The target is a minimum direct gap of 3.52 eV, within 0.30 eV, and the candidates are 12 crystals of three elements. Calculations with PBE0 in VASP are run for one candidate after another. The calculations start from structures that were relaxed earlier with PBE.

The mean atomic mass of each candidate is already known and is listed below.

| candidate | structure | mean atomic mass (u) |
|---|---|---|
| GaIn2As3 | P3m1 | 87.35 |
| In2SbAs | P-4m2 | 106.58 |
| Hg2TeS | P-4m2 | 140.21 |
| RbScF4 | P4/mbm | 34.40 |
| TiC2O6 | C222 | 18.65 |
| HfGeO4 | P2_1 | 52.52 |
| Mg3N2O8 | P2_1/c | 17.61 |
| MgZnTe2 | P3m1 | 86.22 |
| HfPtSn | half-Heusler | 164.09 |
| MgTiO3 | R-3 | 24.03 |
| K2Ge2Se5 | P2_1/m | 68.70 |
| AlIn2N3 | P-3m1 | 49.77 |

Among crystals of three elements, a higher mean atomic mass has mostly gone with a smaller minimum direct gap in earlier results. This trend guides the choice of candidates.

The search begins with In2SbAs, which gives 0.74 eV.

Since the value is too low, a candidate with a lower mean atomic mass is chosen next. This is K2Ge2Se5, whose mean atomic mass is 68.70 u, and its result is 3.57 eV.

This value matches 3.52 eV within the tolerance, so this crystal is the one that was looked for.